Locating the pressure at which MgO (wurtzite) attains a prescribed volume per atom

We ask what pressure brings the volume per atom of MgO (wurtzite) to 11.85 Å³, allowing a deviation of 0.01 Å³. The answer is sought through calculations with PBEsol in the unnamed plane-wave code. The search is confined to the settings -2, -1, 0, 0.3, 0.7, 1.5, 3, 5, 7.5 and 10 GPa, since these are the only ones at which a run can be made.

A first calculation at 5 GPa yields 10.70 Å³.
It is known that pressure lowers the volume per atom. With the current value too low, this fixes the side on which the search must continue, and the run with 1.5 GPa returned 10.96 Å³.
This is closer, though not yet close enough, so we continue in the same direction to 0.3 GPa, where the result is 11.83 Å³.
Since the last step moved towards the target without reaching it, the setting is carried on to -1 GPa, which yields 11.97 Å³.
A linear estimate from the last two results places the target at about 0.11 GPa, so the next run is made at 0 GPa, the closest setting available, and gives 11.86 Å³.
The value is within the tolerance, so the search stops at this point.